Target: a volume per atom of 11.39 Å³ for MnAlFe2 (Heusler), within 0.02 Å³. Calculations with PBEsol in GPAW search over biaxial strain in the (100) plane. Runs can be made at -1, 0, +1 and +2 % and at no other settings.

The first run, at 0 %, gives 11.07 Å³. Because stretching a crystal usually gives it more volume, a value that is too low points to +1 %. That setting gives 11.24 Å³. A linear estimate from the last two runs puts the target near +1.9 %. The closest setting, +2 %, yields 11.40 Å³. That is close enough to 11.39 Å³, within tolerance, so no further run is made.